## Finding the pressure that gave C4S3Cl4 (P-1) a set lattice parameter c

Aim of this series: the pressure giving C4S3Cl4 (P-1) a lattice parameter c of 8.4611 Å within 0.0100 Å, found from runs with HSE06+D3(BJ) in the unnamed plane-wave code. The runs were limited to 0, 1.5, 3 and 4.5 GPa. No other settings were possible.

Run 1 was made at 0 GPa and gave 8.5954 Å. So far the result was too high. It is known that pressure usually shortens the lattice parameters. On that basis 1.5 GPa was chosen next. It gave 8.4614 Å. This result was close enough to the target of 8.4611 Å, within the tolerance, and the search was finished.